### Finding the biaxial strain in the (10-10) plane that gives BaHfFe2O6 (R3) the wanted in-plane stress

Here's a search for the biaxial strain in the (10-10) plane at which BaHfFe2O6 (R3) has an in-plane stress of -4.50 GPa (tolerance 0.40 GPa). All runs are PBE, done in VASP. Only -2, -1, +1 and +2 % are available as settings for the runs, so intermediate values can't be checked directly.

I started at +1 % and got 1.71 GPa. The value so far is too high. Since more stretching needs more tensile stress, the next setting to try is -1 %, which gave -2.05 GPa.

The linear estimate from the last two runs is about -2.3 %. I used the nearest available setting, -2 %, and got -4.36 GPa. That sits within the tolerance of the target, so no further runs are needed. Total: three runs.